Task: find which of 10 crystals of space group Cmc2_1 that contain nitrogen has a band gap of 6.1 eV, within 0.1 eV. The band gap is calculated for one candidate at a time, with HSE06 in the unnamed code. Earlier calculations give the volume per atom of each candidate:

```
candidate  volume per atom (Å³)
Ga3SbN2                  15.567
Ge2N2O                   13.896
Ga3PN2                   13.858
TaZn2N3                  12.703
Ga3AsN2                  14.374
HC2N3                     5.692
ZrHf2AlN                 16.910
Ti2N2O                   16.200
Mg2SbN3                  13.424
Zn2GaNO2                 11.791
```

Guide for the choice: among crystals of space group Cmc2_1 that contain nitrogen, a larger volume per atom has mostly come with a smaller band gap in earlier results.

We start with ZrHf2AlN. Result: 0.0 eV. Too low. We choose HC2N3, with a smaller volume per atom of 5.692 Å³. It gives 6.1 eV. This is the crystal that was looked for. The search ends after two runs.